This memo records a search among 13 crystals that contain gallium for a band gap of 0.675 eV within 0.100 eV, calculating one candidate at a time with LDA in CP2K.

Mean nearest-neighbour distance for each candidate, from earlier calculations:

```
candidate	mean nearest-neighbour distance (Å)
AlGa2P3 (I-4m2)	2.343
Zr10AlGaSn6 (P-31m)	2.821
AlGa3SbPN2 (Cm)	2.049
Ga3InP4 (P3m1)	2.362
Ga2InSb2As (I-4m2)	2.586
RbGaO2 (Fd-3m)	2.207
Ga2SnO4 (Ama2)	1.875
Ga4TeSe2S (R3m)	2.437
GaAgTe2 (P-42_1m)	2.771
Al4GaSb3P2 (R3m)	2.475
Ga2In2SbAs3 (Amm2)	2.526
GaInS2 (P4/mmm)	2.679
Ga4As3P (P-43m)	2.388
```

Earlier results for crystals that contain gallium show that a larger mean nearest-neighbour distance mostly goes with a smaller band gap. This guides the choice among crystals that contain gallium.

Starting with Ga2InSb2As, the calculated band gap is 0.000 eV.

To raise the value, a crystal with a smaller mean nearest-neighbour distance is taken: Ga4As3P, at 2.388 Å. Its result is 0.730 eV.

This crystal meets the target of 0.675 eV within tolerance. The search ends after two runs.